We want to find the biaxial strain in its plane at which GeBi2Te4 (single layer) has a maximum zone-centre phonon frequency without LO shift of 140.38 cm⁻¹, give or take 0.60 cm⁻¹. The runs use PET-OMat-S in UPET. Calculations are possible at 0, +1, +2 and +3 %, and at no other settings.

Our first setting is +3 %, which gives 136.07 cm⁻¹. With the first run at the end of the range already too low, every remaining candidate lies on one side. The workflow picks +1 % and obtains 144.04 cm⁻¹. A straight line through the last two runs reaches the target at about +1.9 %. The nearest available setting is +2 %, which gives 140.02 cm⁻¹. That is close enough to 140.38 cm⁻¹, and the search ends after three runs.